You wanted to know which of the 14 films with (010) faces has an electron affinity of 4.67 eV, within 0.08 eV. Since the electron affinity has to be calculated for one candidate at a time, I ran them one after another with PBEsol in Quantum ESPRESSO. The table below lists the band gap of each candidate, taken from earlier calculations.

| candidate | crystal structure | film | band gap (eV) |
|---|---|---|---|
| Si2GeC(010) | Cm | 6.8 Å | 0.31 |
| Mg2CdO3(010) | Immm | 6.7 Å | 1.86 |
| Si3Ge(010) | Imm2 | 6.4 Å, H-capped | 1.01 |
| ZnCd3Te4(010) | Cm | 6.8 Å | 1.92 |
| PdSeS(010) | P2_12_12_1 | 5.8 Å | 0.74 |
| GaCuSeS(010) | Cc | 7.7 Å | 1.28 |
| AlGa2As2P(010) | Imm2 | 17.8 Å | 0.80 |
| La2S2O(010) | Pnma | 4.1 Å | 2.67 |
| Al2GaIn2P5(010) | Cm | 6.0 Å | 0.53 |
| GaAlP2(010) | Pmc2_1 | 13.3 Å | 1.52 |
| Ba2LaSbO6(010) | C2/m | 9.1 Å | 2.06 |
| BaHfAg2O4(010) | C2/m | 6.8 Å | 2.17 |
| AlGaInAs3(010) | Cm | 8.2 Å | 1.05 |
| AuBiO3(010) | Ama2 | 6.6 Å | 1.12 |

Since earlier results for films with (010) faces show that a larger band gap mostly comes with a smaller electron affinity, I let this guide the choice.

I started with Mg2CdO3(010), whose electron affinity came out at 3.20 eV.

Being too low, the result pointed to a crystal with a smaller band gap. That was Al2GaIn2P5(010), at 0.53 eV, with a result of 4.95 eV.

A straight line through the last two results puts the target at a band gap of about 0.74 eV. Of the crystals left, PdSeS(010) comes nearest, at 0.74 eV, and it gave 4.65 eV.

This is therefore the crystal the search was meant to find, reached after three runs.